The aim here is to find the strain along [100] under uniaxial stress at which NbW2Mo2 (Fmmm) has a mean nearest-neighbour distance of 2.7404 Å, to within 0.0006 Å. The runs were done with PET-MAD-S 1.6 in UPET. Calculations are available only at the following settings: -1, 0, +1 and +2 %.

The first run, at 0 %, gives 2.7320 Å. The value so far is too low. Since stretching a crystal usually moves its atoms apart, the next setting to try is +1 %, which gives 2.7362 Å. A straight-line estimate through the last two runs lands at about +2.0 %. Since +2 % is the nearest available setting, that was run next, giving 2.7407 Å. The search is finished: the result lies within the tolerance, reached in three runs.